At which biaxial strain in the (11-20) plane does the minimum direct gap of ZnTe (wurtzite) come to 0.811 eV, within 0.020 eV? This was answered with LDA calculations in FLEUR MaX-R8.1. Before these calculations, the structures were relaxed with HSE06. Runs were possible only at 0, +1, +2 and +3 %.

Run 1 was made at 0 % and gave 0.946 eV.

The search opened at an extreme setting. The value there exceeded the target, so the next run moved inward to +2 %, which yielded 0.694 eV.

A linear estimate from the last two runs put the target near +1.1 %. The run at +1 %, the closest setting available, gave 0.822 eV.

The result fell inside the tolerance, so no further runs were made. The search took three runs.